One at a time, 8 crystals that contain germanium are calculated with B3PW91 in PySCF until one reaches a band gap of 0.41 eV, within 0.02 eV. The geometries used here were relaxed with PBE in an earlier step. For guidance, the mean atomic mass of each candidate is given here.

\begin{tabular}{lrr}
\hline
candidate & structure & mean atomic mass (u) \\
\hline
Sc2GeS4 & I-4m2 & 41.54 \\
SiGe & Pmna & 50.36 \\
Sc2GeSe4 & I-4m2 & 68.35 \\
SiGe3 & P3m1 & 61.49 \\
SiGe & wurtzite & 50.36 \\
SiGe2Sn & I-42d & 73.01 \\
SiGe & Imm2 & 50.36 \\
GeSn & wurtzite & 95.67 \\
\hline
\end{tabular}

Earlier results for crystals that contain germanium show that a higher mean atomic mass mostly goes with a smaller band gap. This guides the choice. The first run, on Sc2GeS4, yields 1.67 eV. The value exceeds the target, which points to a higher mean atomic mass. GeSn, with 95.67 u, gives 0.42 eV. That matches the target of 0.41 eV, so this is the crystal sought. The search ends after two runs.